### Selecting a crystal from silicon vacancies in crystals that contain carbon by its defect formation energy

To find the crystal among 12 silicon vacancies in crystals that contain carbon whose defect formation energy is 1.30 eV, within 0.20 eV, the candidates were calculated one by one with the unnamed plane-wave code at the r2SCAN level.

The table below gives the outward shift of the neighbours for each candidate, taken from earlier calculations.

| candidate | crystal structure | defect | mean outward shift of neighbours (Å) |
|---|---|---|---|
| TaSi5C6 | P3m1 | Si vacancy (site 2 of 5), cell of 47 atoms | 0.2 |
| Si4GeC | P3m1 | Si vacancy (next to 1 Ge and 3 Si), cell of 23 atoms | -0.3 |
| Si6GeSn3C2 | P3 | Si vacancy (site 2 of 2), cell of 35 atoms | 0.4 |
| Si4Sn3C3 | R3m | Si vacancy (next to 3 Si), cell of 29 atoms | -0.5 |
| Si4GeC3 | Amm2 | Si vacancy (next to 4 C), cell of 47 atoms | 0.4 |
| MoSiC2 | P3m1 | Si vacancy (site 1 of 2), cell of 31 atoms | 0.2 |
| VSiC2 | P3m1 | Si vacancy (site 1 of 2), cell of 31 atoms | 0.2 |
| Si4GeSnC4 | I-4 | Si vacancy, cell of 39 atoms | 0.0 |
| Si4Ge3C | Cm | Si vacancy (site 1 of 4), cell of 31 atoms | -0.2 |
| TaSi3C4 | Cm | Si vacancy (site 1 of 3), cell of 23 atoms | 0.1 |
| Nb10Si6C | P-31m | Si vacancy, cell of 33 atoms | 0.0 |
| TaSi2C3 | P3m1 | Si vacancy (site 2 of 4), cell of 47 atoms | 0.3 |

Previous results for silicon vacancies in crystals that contain carbon reveal a tendency for a larger outward shift of the neighbours to accompany a higher defect formation energy, and the candidates were chosen with this in mind.

Starting with the Si vacancy in VSiC2, the defect formation energy comes out as 6.18 eV. Because the last result is too high, the Si vacancy in Si4GeC was taken next, as its outward shift of the neighbours of -0.3 Å is smaller, and the calculation gives 2.42 eV. A linear estimate from the last two results places the target near an outward shift of the neighbours of -0.4 Å. Among the candidates left, the Si vacancy in Si4Sn3C3 is closest at -0.5 Å, and its result is 1.26 eV. This value is sufficiently close to the target, so this crystal is the one the search was aiming for.